Biaxial strain in the (001) plane as a control on the density of AlGa2As3 (Imm2)

We ask at which biaxial strain in the (001) plane the density of AlGa2As3 (Imm2) reaches 4.523 g/cm³, within 0.008 g/cm³, and answer this with SevenNet-l3i5 calculations in SevenNet 0.13.0. No settings other than -2, -1, 0, +1 and +2 % were considered in the runs.

A first calculation at 0 % gives a value of 4.546 g/cm³. The current value is too high, and the physics offers a clear guide here: stretching a crystal usually lowers its density. Following this, the search turns to +1 %, where the value is 4.506 g/cm³. It is not possible to reach 4.523 g/cm³ within the tolerance with the available settings. The two neighbouring settings 0 % and +1 % give results on either side of it, the closer being +1 % at 4.506 g/cm³. Taking a straight line between them, the target would correspond to about +0.6 %.